Which of 9 films with (111) faces has a surface energy of 1.0 J/m², within 0.1 J/m²? The surface energy is calculated with PET-OMAD-S in UPET, one candidate at a time. For every candidate, earlier calculations provide the mean nearest-neighbour distance, listed below.

| candidate | crystal structure | film | mean nearest-neighbour distance (Å) |
|---|---|---|---|
| Ti3Sn(111) | Cu3Au type | 4.8 Å | 2.733 |
| K(111) | bcc | 16.8 Å | 4.413 |
| PtSn2(111) | fluorite | 15.1 Å | 2.758 |
| YSn3(111) | Cu3Au type | 8.1 Å | 3.174 |
| Al(111) | fcc | 11.5 Å | 2.836 |
| Ga2Au(111) | antifluorite | 14.1 Å | 2.618 |
| Mg2C(111) | antifluorite | 18.8 Å | 2.348 |
| PtRu3(111) | Cu3Au type | 6.6 Å | 2.591 |
| Cu2O(111) | Pn-3m | 9.8 Å | 1.824 |

Previous results for films with (111) faces point to a simple pattern. Where the mean nearest-neighbour distance is larger, the surface energy is mostly lower, and the search follows that.

For the first candidate, YSn3(111), the calculated surface energy is 0.5 J/m². Too low, so the next pick has a smaller mean nearest-neighbour distance. That is Ga2Au(111), at 2.618 Å, and it comes out at 0.6 J/m². The result is below the target. Moving to a smaller mean nearest-neighbour distance, we try Mg2C(111) (2.348 Å), which gives 0.9 J/m². So Mg2C(111) is the match, at 0.9 J/m², found after three runs.